**Which of the crystals that contain palladium has the wanted density**

Which of 11 crystals that contain palladium has a density of 11.7 g/cm³, within 0.2 g/cm³? The density is calculated for one candidate at a time. The calculations use r2SCAN in the unnamed plane-wave code. The mean atomic mass is already available for all candidates. The table gives it.

| candidate | mean atomic mass (u) |
|---|---|
| InNiCuPd (Pmmm) | 85.87 |
| FePdPt2 (P4/mmm) | 138.11 |
| TaPdSi (P-62m) | 105.15 |
| Cu4PdSn (C2) | 79.89 |
| In4Ni5Cu2Ag2Pd3 (Cm) | 88.43 |
| Ti2NiPdSi4 (Pm) | 46.65 |
| Ni7PdSi4Ge4 (Pm) | 57.51 |
| NiPdGe2 (Pmn2_1) | 77.59 |
| CuPd2Sn (P4/mmm) | 98.77 |
| Fe3CoNi4Pd4 (Pmm2) | 73.91 |
| CoPd2RuSi8 (R-3m) | 49.79 |

The choice is guided by earlier results. In crystals that contain palladium, the mean atomic mass and the density mostly rise together. A higher mean atomic mass points to a higher density.

Start with CuPd2Sn. The calculation gives 10.6 g/cm³. The value falls short. So the search moves to a higher mean atomic mass. Next is TaPdSi, with 105.15 u. It yields 11.7 g/cm³. This is the crystal we were looking for.